**Finding the pressure that gives LiBr (rock salt) a chosen elastic constant C44**

Our target is an elastic constant C44 of 31 GPa for LiBr (rock salt), with a tolerance of 1 GPa. The setting we vary is the pressure, and each run uses PBEsol in VASP. Only the settings 0, 5, 10 and 15 GPa can be used for runs.

At 0 GPa, the first calculation gives 20 GPa. With the first result too low and the first setting already at the edge of the range, there is only one direction left to search. Running 5 GPa next gives 26 GPa. A straight line through the last two runs reaches the target at about 9.2 GPa. The nearest setting available is 10 GPa, which gives 31 GPa. This meets the target within the tolerance, and the search is complete after three runs.

The following table gives each run from the steps above, in the order in which they were made.

```
pressure (GPa)  C44 (GPa)
0                      20
5                      26
10                     31
```